### Looking through crystals that contain gallium to match a required elastic constant C33

Among 9 crystals that contain gallium, the aim was to find one with an elastic constant C33 of 443.1 GPa, within 10.0 GPa. Each candidate was calculated separately with PET-MAD-S 1.6 in UPET.

Before the search, the volume per atom of each candidate was collected from earlier calculations:

| candidate | structure | volume per atom (Å³) |
|---|---|---|
| AlGa3In2N6 | P31m | 12.494 |
| YAlGa2N4 | R3m | 10.357 |
| Al3Ga4As4N3 | R3m | 17.364 |
| Al2Ga3InN6 | P3m1 | 11.721 |
| AlGaTlSb3 | P3m1 | 31.798 |
| YGa5N6 | P3m1 | 12.412 |
| Zr2GaSb3 | P-4m2 | 22.699 |
| HfZn3Ga3 | R-3m | 17.819 |
| AlGaAg2O4 | P-3m1 | 11.501 |

Earlier results showed a trend for crystals that contain gallium: those with a larger volume per atom mostly had a lower elastic constant C33. This guided which candidate was tried. I started with AlGa3In2N6, which gave 327.8 GPa. This was too low, so a crystal with a smaller volume per atom was chosen next: YAlGa2N4, whose volume per atom was 10.357 Å³. It gave 485.1 GPa. From a straight line through the last two results, the target corresponded to a volume per atom of about 10.928 Å³. Among the candidates left, AlGaAg2O4 was nearest at 11.501 Å³. Its result was 437.9 GPa. This was the crystal that was being looked for, so the search ended.